### The pressure at which Sc3InO6 (Pm) reaches a target density

The question is which pressure gives Sc3InO6 (Pm) a density of 4.762 g/cm³, within 0.010 g/cm³. It is answered by calculations with PET-OMAD-S+D3(BJ), carried out in UPET 0.3.1. Calculations are available only at the following settings: 0, 2, 4 and 8 GPa.

Starting at 4 GPa, the result is 4.820 g/cm³. Because pressure raises the density, a value that is too high points the search towards 2 GPa, where the result is 4.767 g/cm³. The result agrees with the target of 4.762 g/cm³ within the tolerance, so the search stops here.